The aim is to identify the uniaxial strain along z for which the band gap of Te (P3_121) equals 0.58 eV to within 0.01 eV. This is addressed by calculations with the unnamed code at the r2SCAN level. The settings accessible to the calculations are restricted to -0.79, 0, +0.72 and +1.05 %.

The first calculation, at 0 %, gives 0.55 eV. A second run is required because the first value lies below the target and a single point does not indicate the direction. At −0.79 %, 0.59 eV is obtained. The result therefore agrees with the target of 0.58 eV within the tolerance, so no further runs were made. In total, two runs were required.